Among 16 crystals of space group C2/c, we look for one with a minimum direct gap of 1.5 eV, within 0.2 eV. The minimum direct gap is calculated for one candidate at a time with PBEsol in Quantum ESPRESSO 7.5. The starting point is the volume per atom of each candidate, which earlier calculations have already supplied:

```
candidate  volume per atom (Å³)
SrC2S2N2                  18.50
MgC2                      11.92
FeAs4                     17.86
AlAuO3                    11.30
NaVO3                     14.00
K2HfF6                    14.12
CdSe2O5                   14.99
BaC2                      22.67
CaPb2O5                   15.38
Al2Ge2O7                  11.57
CaC2                      15.52
Na3BS3                    20.36
SrC2                      18.63
KSbS2                     28.35
CO2                        7.71
Ta2O5                     11.95
```

Previous results for crystals of space group C2/c point to a pattern. Those with a larger volume per atom tend to have a smaller minimum direct gap, and this pattern steers the search.

For SrC2, tried first, the minimum direct gap is 2.3 eV. To bring the value down toward the target, we take Na3BS3, with a larger volume per atom of 20.36 Å³. Its result is 2.6 eV. With Na3BS3, the value went the wrong way despite the rule of thumb. Clearly the volume per atom is not the only factor, and the search continues. To bring the value down toward the target, we take BaC2, with a larger volume per atom of 22.67 Å³. Its result is 2.0 eV. Too high, so we move to a larger volume per atom. The choice is KSbS2, whose volume per atom is 28.35 Å³, and its result is 1.4 eV. That result lies within the tolerance, which makes this crystal the one being sought. The search ends after four runs.